## Volume per atom of LiZnPTe4 (I-4) as a function of share of Te replaced by Se

Target: volume per atom of LiZnPTe4 (I-4) equal to 26.1 Å³ (tolerance 0.3 Å³). Varied: share of Te replaced by Se. Method: PBEsol, GPAW. The data set contains runs at 0, 50, 75 and 100 % and at no other settings.

Starting value: 25.6 Å³ at 75 %.

Below target, direction unknown. Next run at 100 %: 24.2 Å³.

The value moved away from the target, so the search turns to 50 %. It gives 27.0 Å³.

Between 50 % and 75 %, which are neighbours in the set of settings, the result crosses 26.1 Å³ without coming within the tolerance. Closest: 75 %, 25.6 Å³. Estimated position of 26.1 Å³ by linear interpolation: about 66 %.